Here, 9 crystals of space group Cm that contain carbon are candidates, and the task is to find one whose bulk modulus is 253.3 GPa, within 7.0 GPa. Bulk modulus is calculated for each in turn with SevenNet-0 in SevenNet 0.13.0.

Values of the formation energy from earlier calculations are collected below for all candidates.

```
candidate,formation energy (eV/atom)
ZrSiC2,-0.1293
Si5C7,0.4584
Si7Ge4C,0.1633
Sc3FeBC3,-0.5570
TiSiC2,-0.2369
Si6Ge3C,0.1825
Nb3W3C2N4,-0.4090
Ti3Ta4C7,-0.8074
Ag4GeCS6,-0.0158
```

The choice is guided by earlier results for crystals of space group Cm that contain carbon: those with a higher formation energy mostly have a lower bulk modulus.

First, Si6Ge3C is calculated, giving 77.1 GPa.

Since the result is too low, Sc3FeBC3 is chosen for its lower formation energy (-0.5570 eV/atom). It gives 153.8 GPa.

Ti3Ta4C7 follows, as its formation energy of -0.8074 eV/atom is lower and the last result was too low. The result is 279.9 GPa.

Across three runs, the search did not find the wanted crystal. Going by the results and the guiding rule, its formation energy ought to be between -0.8074 eV/atom and -0.5570 eV/atom. None of the untried candidates is in that range. The closest result came from Ti3Ta4C7, at 279.9 GPa.